The aim is to identify the share of O replaced by S for which the distance to the site's neighbours of BaSnO3 (cubic perovskite) equals 2.2256 Å to within 0.0500 Å. This is addressed by calculations with UPET at the PET-OMat-S level. Only the settings 0, 4.17, 8.33 and 16.67 % could be sampled in the runs.

The initial run is performed at 8.33 % and gives 2.4002 Å. As the value is too high and one run gives no indication of the direction to take, the calculation is repeated at 0 %, yielding 2.0945 Å. The last two runs define a straight line that meets the target near 3.6 %. The closest setting that can be used is 4.17 %, which gives 2.3436 Å. Between the neighbouring settings 0 % and 4.17 %, the calculated values enclose the target of 2.2256 Å, yet neither is close enough to it. Of the two, 4.17 % is closer, giving 2.3436 Å. The target is estimated by linear interpolation to be reached near 2.2 %.